At which biaxial strain in the (11-20) plane does Ge (P6_3/mmc) reach a mean nearest-neighbour distance of 2.4617 Å, to within 0.0020 Å? This is settled by Tersoff calculations run in LAMMPS 22 Jul 2025. Available settings for the runs: 0, +1.5, +3 and +4.5 %, and no others.

Run 1, at 0 %, comes out at 2.4494 Å.

Current result is too low, and stretching a crystal usually moves its atoms apart. That points to +1.5 %, which comes out at 2.4606 Å. That is within tolerance, so the search stops here.